This part of the data set asks at which pressure the mean nearest-neighbour distance of Nb2SiC (Pmmn) reaches 2.2110 Å, within 0.0020 Å. The answer comes from calculations with PBE in VASP 6.6.1. Within this data set, results can only be looked up at 0, 4, 8, 12 and 16 GPa.

The first setting tried is 12 GPa, and the result is 2.2208 Å. So far the value is too high. It is known that pressure usually brings the atoms closer together. This points to 16 GPa as the next setting, and the run there gives 2.2117 Å. This meets the target of 2.2110 Å within the tolerance. The search took two runs in total.